At what share of Te replaced by Se does the formation energy of TaMoTe4 (single layer) reach -0.6288 eV/atom, within 0.0200 eV/atom? Calculations with PBEsol in VASP answer this. No setting other than 0, 25, 50, 75 and 100 % is open for a run.

First run: -0.5000 eV/atom at 50 %. Too high. A single run cannot show the direction, so 0 % is tried next. It gives -0.2637 eV/atom. The last two points, joined by a straight line, meet the target at about 77 %. The closest setting on offer is 75 %. There the value is -0.6226 eV/atom. This lies close enough to the target of -0.6288 eV/atom. The search stops after three runs.